Search over pressure for a target band gap of InAgSi2O6 (I-42m)

Calculations with LDA in ABINIT are used to find the pressure at which the band gap of InAgSi2O6 (I-42m) comes to 0.282 eV, within 0.005 eV. Relaxation of the crystal structures was carried out earlier with PBE. The runs are limited to 0, 4, 8 and 12 GPa, and no other settings can be calculated.

A first run was made at 0 GPa, giving 0.177 eV. The first run was made at an end of the available range, and the value obtained was too low. Only settings on one side therefore remain, and 4 GPa is used next. A value of 0.214 eV is obtained. The linear estimate based on the last two runs is about 11.4 GPa. Since 12 GPa is the nearest available setting, it was chosen, giving 0.281 eV. The tolerance is met, so the search is ended here.